We want the strain along [1-100] under uniaxial stress at which the uniaxial stress of Sb (R-3m) comes to 0.28 GPa, give or take 0.06 GPa, and we are finding it with PBEsol in the unnamed plane-wave code. Only -1, -0.5, +0.5 and +1 % are open to us as settings for the runs.

At -0.5 %, the starting point, the result is -0.31 GPa.

Our current value is too low, and more stretching needs more tensile stress. That tells us which side to search, so the next setting was +1 %, giving 0.57 GPa.

Following a straight line through the last two runs, the target should be near +0.51 %. At +0.5 %, the nearest setting available, we get 0.29 GPa.

That does it. At +0.5 % the result is 0.29 GPa, which meets the target of 0.28 GPa, after three runs in total.